## Dependence of the surface energy of MgHfN2 (I-42d) on thickness of a film with (110) faces

Calculations with Quantum ESPRESSO at the PBE level are used to find the thickness of a film with (110) faces at which MgHfN2 (I-42d) has a surface energy of 1.741 J/m² ± 0.004 J/m². Runs exist for 3.4, 5.1, 6.9 and 8.6 Å only. Other settings are not covered.

The search starts at 3.4 Å, which gives 1.616 J/m². The search started at an end of the setting range. That run gave a value below the target, so the remaining candidates all lie on one side of it. 6.9 Å is next and gives 1.733 J/m². The previous step was too small. Going further, to 8.6 Å, gives 1.744 J/m². This is within the tolerance, and the search ends.